Goal of this workflow: a density of 2.617 g/cm³ (within 0.005 g/cm³) for Ti2SiPbO8 (P3m1), reached by adjusting the pressure. Each run is a PET-OMAD-S calculation in UPET. You can choose from 0, 1, 2, 3 and 4 GPa. Other settings cannot be run.

To begin, we calculate at 2 GPa. The result is 2.672 g/cm³.
So far the value is too high, and pressure raises the density. That points to 1 GPa as the next setting, and it gives 2.645 g/cm³.
Going by a straight line through the two latest results, the target should be at roughly 0.0 GPa. So we take 0 GPa, the nearest available, and obtain 2.615 g/cm³.
The result falls within the tolerance, which completes the search.